Finding the share of As replaced by N at which GaIn5As6 (Cm) reaches a given lattice parameter c

The task is to find the share of As replaced by N for which the lattice parameter c of GaIn5As6 (Cm) equals 6.4306 Å, allowing 0.0700 Å. Runs are done with MACE-MPA-0 in MACE. We are restricted to 0, 33.3, 66.7, 83.3 and 100 %. Any other setting cannot be run.

At 33.3 % the result is 6.9381 Å. Too high so far, and one run does not show which way to move. Second run at 83.3 %: 6.3839 Å. That meets the target of 6.4306 Å within tolerance. No further runs needed.